Among 11 crystals of space group P-62m that contain arsenic, a crystal is sought whose formation energy is -0.80 eV/atom, within 0.04 eV/atom. Each candidate is calculated in turn with PBE, using GPAW 26.7.0. From earlier calculations, the candidates have the following values of volume per atom.

```
candidate	volume per atom (Å³)
Hf3As2S3	20.657
Ca3Ag3As2P	21.274
TaAs	20.286
MnRuAs	14.822
CaAgAs	21.844
MnFeAs	13.111
CaInAs	26.035
NaScAg2As2	20.114
CaLiAs	21.200
Ba2NaLiAs2	29.470
Fe2As	12.684
```

Previous calculations on crystals of space group P-62m that contain arsenic show a tendency for the formation energy to be lower when the volume per atom is larger, and this informs the selection.

1. First, Fe2As is calculated, giving -0.04 eV/atom.
2. The result exceeds the target, so the search turns to a larger volume per atom. With CaAgAs, whose volume per atom is 21.844 Å³, the value is -0.78 eV/atom.

This crystal is the one sought, and the search ends here.